Which of 9 films that contain indium has a surface energy of 0.40 J/m², within 0.02 J/m²? The surface energy is calculated for one candidate at a time with PBEsol in GPAW 26.7.0.

Earlier calculations provide these values of the mean nearest-neighbour distance:

```
candidate        crystal structure    film  mean nearest-neighbour distance (Å)
In3SbP2(010)                  Imm2   6.5 Å                                2.582
InAuSn2(110)                P4/mmm   4.8 Å                                2.994
Ga3In2As5(100)                  C2  13.9 Å                                2.520
In2Bi(11-20)                 P-6m2   8.1 Å                                3.117
NaInPtPb(110)                F-43m   4.9 Å                                2.819
AlInSbAs(11-20)                R3m   6.4 Å                                2.570
AlInO3(010)                     Cc  12.1 Å                                1.813
In3Sb2P(010)                  Imm2  13.4 Å                                2.636
Al2InAsP2(100)                Imm2   6.0 Å                                2.395
```

Among films that contain indium, those with a larger mean nearest-neighbour distance mostly have a lower surface energy. The search uses this as a guide.

The search starts with Al2InAsP2(100). The result is 0.87 J/m². Too high. InAuSn2(110) is chosen next for its larger mean nearest-neighbour distance of 2.994 Å. The result is 0.50 J/m². The result is above the target. The next candidate should have a larger mean nearest-neighbour distance. In2Bi(11-20), at 3.117 Å, gives 0.40 J/m². The search ends with this crystal, after three runs. Its result is within the tolerance.